The mean nearest-neighbour distance of Ag (fcc) as the thickness of a film with (111) faces is varied

Using MEAM in LAMMPS, we searched for the thickness of a film with (111) faces at which Ag (fcc) has a mean nearest-neighbour distance of 2.857 Å, within 0.003 Å. Only 4.8, 9.6, 14.4 and 19.2 Å are available as settings for the runs.

At 9.6 Å, the result is 2.836 Å.

The value is too low, and one run does not show which way to go. A run at 14.4 Å gives 2.851 Å.

We went further in the same direction, to 19.2 Å. This gives 2.858 Å.

This meets the target within the tolerance. The search required three runs.